### Effective hole mass target across crystals of space group P3m1 that contain oxygen

This search looks for a crystal among 13 crystals of space group P3m1 that contain oxygen whose effective hole mass comes to 1.5 mₑ, to within 0.1 mₑ. Each is calculated in turn with r2SCAN in the unnamed code.

For each candidate, band gap is already known from earlier calculations:

| candidate | band gap (eV) |
|---|---|
| Rb2KTaNb2O9 | 2.85 |
| TiSi2SnO8 | 4.12 |
| MgZnSnO3 | 1.31 |
| MgZn2Sn3O6 | 0.96 |
| Mg2ZnCdO4 | 1.47 |
| Zn2CdO3 | 0.39 |
| MgZn2Ge3O6 | 0.62 |
| Mg3Zn2CdO6 | 1.24 |
| BaSr4Ta2Nb2O15 | 3.68 |
| SrCeO3 | 2.22 |
| CaZn5O6 | 1.28 |
| Ba2Sr3Ta2Nb2O15 | 3.67 |
| Zn5CdS3O3 | 0.32 |

For crystals of space group P3m1 that contain oxygen, a larger band gap has mostly gone with a larger effective hole mass in earlier results. That trend steers the selection.

The first crystal calculated is TiSi2SnO8, with an effective hole mass of 1.7 mₑ.

This is too high, so a crystal with a smaller band gap comes next: BaSr4Ta2Nb2O15, whose band gap is 3.68 eV. It gives 1.5 mₑ.

The result is close enough to 1.5 mₑ, so this crystal is the one. Search finished.